Among 10 crystals of space group Pa-3, we look for one with a formation energy of -0.4887 eV/atom, within 0.0400 eV/atom. Each candidate is calculated in turn with PBEsol in Quantum ESPRESSO. Earlier calculations give the volume per atom of each candidate:

| candidate | volume per atom (Å³) |
|---|---|
| AlSb | 26.411 |
| MoP2 | 17.221 |
| RuSe2 | 17.235 |
| SiS2 | 15.350 |
| MnTe2 | 23.200 |
| PdSb2 | 22.565 |
| SnSe2O6 | 15.524 |
| SnTe2O6 | 16.955 |
| PtBi2 | 25.381 |
| NiP2 | 13.106 |

The choice of candidate follows a pattern seen earlier for crystals of space group Pa-3. Where the volume per atom is larger, the formation energy is mostly higher as well.

We begin with SnTe2O6. Its formation energy comes out as -1.1773 eV/atom. Since the value falls short of the target, MnTe2 follows, with a larger volume per atom of 23.200 Å³. It yields -0.0967 eV/atom. Too high. The next candidate should have a smaller volume per atom, so we take RuSe2 (17.235 Å³). Its result is -0.4906 eV/atom. The search stops here, since this crystal meets the requirement. It took three runs.